### Strain along [001] under uniaxial stress that gives Fe3CoPt4 (C2/m) the wanted density

The goal is a density of 15.04 g/cm³ for Fe3CoPt4 (C2/m), within 0.01 g/cm³. The setting varied is the strain along [001] under uniaxial stress. Calculations use PET-OMat-S in UPET. Runs are possible only at the following settings: -0.5, 0, +0.5 and +1 %.

A first calculation is made at +1 %. It returns 15.01 g/cm³. The value so far is too low. Since stretching a crystal usually lowers its density, the next setting is taken from the side this points to. That setting is 0 %. It gives 15.07 g/cm³.

Fitting a straight line to the last two runs gives an estimate of +0.50 %. The run is made at +0.5 %, the nearest available setting. The result is 15.04 g/cm³. The target of 15.04 g/cm³ is reached within the tolerance. The search stops after three runs.